## How to pick, from crystals of space group R3, a crystal with a given maximum zone-centre phonon frequency without LO shift

Our question is which of 13 crystals of space group R3 has a maximum zone-centre phonon frequency without LO shift of 800 cm⁻¹, allowing a tolerance of 20 cm⁻¹. We calculate the maximum zone-centre phonon frequency without LO shift with SevenNet-0 in SevenNet, one candidate after another. The table below lists the mean nearest-neighbour distance of all candidates, taken from calculations done earlier.

| candidate | mean nearest-neighbour distance (Å) |
|---|---|
| Sc2FeBiO6 | 2.092 |
| Li2NbVO6 | 1.880 |
| ScAlInBiO6 | 2.036 |
| BaCaScNbO6 | 2.140 |
| Ga6AsP5 | 2.390 |
| Sc2GaInO6 | 2.039 |
| LiTaNbHO6 | 1.764 |
| Sc2AlGaO6 | 1.952 |
| TaWMoN3 | 2.198 |
| Li2TaSbO6 | 1.984 |
| CsNaPb2F6 | 2.496 |
| Sc3InO6 | 2.090 |
| LuScAlInO6 | 2.011 |

Earlier results for crystals of space group R3 show that those with a larger mean nearest-neighbour distance mostly have a lower maximum zone-centre phonon frequency without LO shift, and we can use this to guide our choice.

To get started, we calculate LiTaNbHO6 and obtain 1286 cm⁻¹.

This is too high, so we next try a crystal with a larger mean nearest-neighbour distance: BaCaScNbO6, whose mean nearest-neighbour distance is 2.140 Å. It gives 759 cm⁻¹.

From a linear estimate based on the last two results, the target lies at a mean nearest-neighbour distance of about 2.111 Å. Among those left, Sc2FeBiO6 is nearest (2.092 Å) and gives 609 cm⁻¹.

The result for Sc2FeBiO6 has moved away from the target, against our rule of thumb, which shows that the mean nearest-neighbour distance is not all that matters. We continue the search from here. To bring the value up toward the target, we pick a crystal with a smaller mean nearest-neighbour distance, namely Sc2AlGaO6 with 1.952 Å. It yields 656 cm⁻¹.

Since the result is too low, the next candidate should have a smaller mean nearest-neighbour distance. Li2NbVO6, at 1.880 Å, gives 809 cm⁻¹.

That is close enough to 800 cm⁻¹, which makes this crystal the one we wanted. We needed five runs to find it.